**Searching among films with (0001) faces that contain silicon for a target work function**

The task is to find, among 10 films with (0001) faces that contain silicon, a crystal whose work function is 4.17 eV, within 0.02 eV. Each candidate is calculated in turn with PBEsol as implemented in VASP 6.6.1. Earlier calculations provide the mean nearest-neighbour distance for every candidate. These values are collected below.

```
candidate       crystal structure                     film  mean nearest-neighbour distance (Å)
Pt2Si3(0001)             P6_3/mmc                   18.0 Å                               2.4356
In2Ni2Si(0001)                  –  11 Å, Si at the surface                               2.4756
CoRh2Si2(0001)                  –  10 Å, Co at the surface                               2.3542
Rh3Si2(0001)                P-3m1                   10.1 Å                               2.3883
NiRh2Si2(0001)                  –  10 Å, Ni at the surface                               2.3468
TaSi2(0001)                P6_222                   13.1 Å                               2.5736
VSi2(0001)                 P6_422                   10.6 Å                               2.4657
AlMoSi(0001)               P3_212                   11.0 Å                               2.5524
NbSi2(0001)                P6_422                   17.5 Å                               2.5663
MoSi2(0001)                P6_222                   11.0 Å                               2.4994
```

In films with (0001) faces that contain silicon, as earlier results show, those with a larger mean nearest-neighbour distance mostly have a smaller work function. The search is directed accordingly.

1. The search begins with NiRh2Si2(0001). Its work function is 4.61 eV.
2. Since the result is too high, the next candidate should have a larger mean nearest-neighbour distance. We choose In2Ni2Si(0001), with 2.4756 Å, and obtain 5.02 eV.
3. The calculation for In2Ni2Si(0001) does not follow the rule of thumb, since the result moves away from the target. Other factors besides the mean nearest-neighbour distance matter, so we continue. With the result above the target, we continue with NbSi2(0001), whose mean nearest-neighbour distance is larger at 2.5663 Å. It gives 4.08 eV.
4. A linear estimate from the last two results places the target near a mean nearest-neighbour distance of 2.5576 Å. The closest remaining candidate is AlMoSi(0001) (2.5524 Å), which yields 4.16 eV.

This crystal is therefore the one that was sought, and the search ends after four runs.